## Setting the effective electron mass of LiH3CO3 (Pna2_1) through adjustment of the biaxial strain in the (001) plane

For LiH3CO3 (Pna2_1), the biaxial strain in the (001) plane is sought at which the effective electron mass equals 2.88 mₑ within 0.01 mₑ. The search uses optB88-vdW as implemented in VASP 6.6.1. Structural relaxation was carried out separately, with PBE+D3(BJ), before the present calculations were run. Calculations can be run only at the following settings: -1.5, -1, -0.5 and 0 %.

The search begins at 0 %, where the value is 3.08 mₑ. The first run was made at one end of the range of settings, and its value came out too high. Only settings on one side of it therefore remain, so −0.5 % was run next, giving 2.98 mₑ. On a linear estimate from the two most recent runs, the target lies near −1.00 %. A run at −1 %, the nearest available setting, gives 2.87 mₑ. This falls within tolerance, so the search is complete after three runs.

For reference, the runs are summarised below in the sequence in which they were made.

| strain (%) | electron mass (mₑ) |
|---|---|
| 0 | 3.08 |
| −0.5 | 2.98 |
| −1 | 2.87 |